## Finding the biaxial strain in the (0001) plane that gives Mg2ZnO3 (P-3m1) a target volume per atom

We want to find the biaxial strain in the (0001) plane that brings the volume per atom of Mg2ZnO3 (P-3m1) to 9.55 Å³, give or take 0.01 Å³, using rigid-ion Morse in LAMMPS. Runs can be done at -0.75, 0, +0.75 and +1.5 %, but not at any setting in between or beyond.

The search begins at 0 %, with a result of 9.37 Å³. So far the value is too low. Since stretching a crystal usually gives it more volume, the next setting to try is +0.75 %, which gives 9.46 Å³. From a straight line through the two latest results, the target should be reached at about +1.50 %. Running at +1.5 %, the nearest option, gives 9.56 Å³. That falls close enough to 9.55 Å³, and the search is done.